**Tuning the minimum direct gap of Cd3HgTe3Se (R3m) by thickness of a film with (11-20) faces**

Target: a minimum direct gap of 1.705 eV for Cd3HgTe3Se (R3m), within 0.040 eV. Setting varied: thickness of a film with (11-20) faces. Method: PBEsol in Quantum ESPRESSO. Keep in mind that the calculations are available at 4.5, 6.8, 9.1 and 11.3 Å and at no other settings.

At 11.3 Å, the result is 0.960 eV. We began at the edge of the range of settings, and the value fell short. The search can only continue on the remaining side, and the next candidate is 9.1 Å, giving 1.136 eV. The direction was right, but the step was too short. The next run, further on at 6.8 Å, gives 1.246 eV. Since the last step moved toward the target without reaching it, we go further, to 4.5 Å, and obtain 1.732 eV. With 1.732 eV at 4.5 Å, the value is close enough to 1.705 eV, and the search ends.